Target for MgFeO2 (R-3m): a volume per atom of 10.12 Å³, within 0.01 Å³. I vary the strain along [1-100] under uniaxial stress and calculate each setting with PET-OMat-S in UPET. My calculations are restricted to 0, +1, +2 and +3 %, so the answer has to come from those runs.

First run at +2 %: 10.21 Å³.

Stretching a crystal usually gives it more volume. With the current value too high, that points me to 0 %, and the run there gives 10.12 Å³.

The result matches the target of 10.12 Å³ closely enough, so I end the search.